Finding the pressure that gives La2CoSnO6 (Fm-3m) a chosen lattice parameter a

We want the lattice parameter a of La2CoSnO6 (Fm-3m) to come to 7.855 Å, within 0.010 Å, and ask which pressure achieves this. The answer comes from PET-OMat-S calculations in UPET 0.3.1. The choice is restricted to 0, 2.5, 5 and 10 GPa, since these are the only settings at which a run can be made.

The search opens with a run at 0 GPa, which gives 8.086 Å. So far the value is too high. Physics gives a clear hint here: pressure usually shortens the lattice parameters. Following that hint, we move to 2.5 GPa and obtain 8.048 Å.

Right direction, not far enough. At 10 GPa, one step further, the result is 7.850 Å. This is within the tolerance, and the search ends here after three runs.